Searching crystals that contain niobium for a target mean nearest-neighbour distance

The task is to find which of 16 crystals that contain niobium has a mean nearest-neighbour distance of 2.188 Å, to within 0.030 Å. We work through the candidates one by one. The calculations use PBE in CP2K. We already know the mean atomic mass for all candidates. The table shows these values.

```
candidate           mean atomic mass (u)
NbAl (C2/m)                           60
TaNb3N4 (Pmmm)                        64
HfNbSe4 (P-4m2)                       98
NbWO5 (I4mm)                          51
NbMoO4 (Pmn2_1)                       42
Ca2ScNbO6 (I4/m)                      31
ZrNbO4 (Pc)                           41
NbMo3N4 (P-6m2)                       55
NbW3Si8 (C2/m)                        72
Ca2ScNbO6 (P4/mmm)                    31
ZrTi2NbSi8 (Amm2)                     42
ZrTiNb2Si4 (Pmmm)                     55
Ta2Nb3C5 (R-3m)                       70
NbCo6Mo (P-6m2)                       68
La2Nb2O9 (C2/m)                       47
SrTaNb2O6 (Amm2)                      55
```

Earlier results for crystals that contain niobium show a trend. Those with a higher mean atomic mass mostly have a larger mean nearest-neighbour distance. I used this to choose the next candidate.

First we calculate Ta2Nb3C5. It gives 2.226 Å.

That value is too high. We move to a lower mean atomic mass and take NbCo6Mo, whose mean atomic mass is 68 u. The result is 2.497 Å.

The result for NbCo6Mo moved away from the target. This goes against the rule of thumb. So mean atomic mass is not all that counts. We continue the search. Since the result is too high, we look for a lower mean atomic mass. NbWO5 has 51 u. Its result is 1.874 Å.

We draw a straight line through the last two results. It meets the target at a mean atomic mass of about 60 u. The nearest remaining crystal is NbAl (60 u). Its result is 2.816 Å.

The result is above the target. The next candidate should have a lower mean atomic mass. We choose NbMo3N4, at 55 u. It gives 2.196 Å.

This result is within the tolerance, so the search is over. This is the crystal we wanted.